A target bulk modulus among crystals of space group P-43m

Among 13 crystals of space group P-43m, we look for a bulk modulus of 104.0 GPa with a tolerance of 4.0 GPa. The bulk modulus of each candidate is calculated with PBE+D3(BJ) in CP2K, one at a time.

The table below lists the volume per atom for each candidate. These values come from earlier calculations.

| candidate | volume per atom (Å³) |
|---|---|
| GeSn4C3 | 19.3 |
| Al4SbP3 | 22.2 |
| Cd4TeSe3 | 30.5 |
| In4AsP3 | 26.5 |
| Ga4As3P | 22.4 |
| In4SbP3 | 28.0 |
| B4PN3 | 7.3 |
| Cd4Te3Se | 33.5 |
| GePb4C3 | 22.4 |
| Al4PN3 | 12.6 |
| Ga4SbAs3 | 24.6 |
| In4PN3 | 18.2 |
| Zn4Te3Se | 27.1 |

Among crystals of space group P-43m, a larger volume per atom mostly goes with a lower bulk modulus, as earlier results show. We use this to choose among the candidates. Candidate 1 is Cd4TeSe3, with a calculated bulk modulus of 46.4 GPa. The value is short of the target, so a crystal with a smaller volume per atom comes next. For Ga4SbAs3, with 24.6 Å³, the result is 60.8 GPa. Too low. Following the rule of thumb, we pick GeSn4C3, with a smaller volume per atom of 19.3 Å³. The result is 89.4 GPa. From the last two results, a straight line points to a volume per atom near 16.6 Å³. In4PN3 is nearest among those left, with 18.2 Å³, and gives 103.7 GPa. This result is within the tolerance, so this is the crystal being sought.